Which of 11 crystals that contain zinc has a Young's modulus of 178.33 GPa, within 5.00 GPa? We calculate the Young's modulus for one candidate at a time, with MACE-MPA-0 in MACE 0.3.16.

Earlier calculations give the following formation energy for the candidates:

| candidate | formation energy (eV/atom) |
|---|---|
| ZnSiSbAs (I2_12_12_1) | −0.06 |
| MgZn3Si4O12 (C2) | −2.54 |
| ZnBe3O4 (I-42m) | −2.48 |
| Mg4ZnCdO6 (P1) | −2.29 |
| MgZn2Cd3O6 (P31m) | −1.52 |
| Zn2GePbO6 (R3) | −1.41 |
| MgHfZnSiO6 (R3) | −2.76 |
| Mg2Zn9SnO12 (P31m) | −1.70 |
| Zn2CdHgS4 (P-42m) | −0.59 |
| Na2ZnSiO4 (C222_1) | −2.27 |
| Mg3ZnCd4O8 (P1) | −1.79 |

Earlier results show that for crystals that contain zinc the formation energy and the Young's modulus mostly move in opposite directions: a higher formation energy, a lower Young's modulus. The choice follows this rule.

1. Run 1, ZnSiSbAs: 64.04 GPa.
2. The result is below the target, so the next candidate has a lower formation energy. MgZn2Cd3O6, at −1.52 eV/atom, gives 76.18 GPa.
3. Too low. We move to a lower formation energy and take MgHfZnSiO6 (−2.76 eV/atom), which gives 180.28 GPa.

That matches the target of 178.33 GPa, so this crystal is the one sought. The search ends after three runs.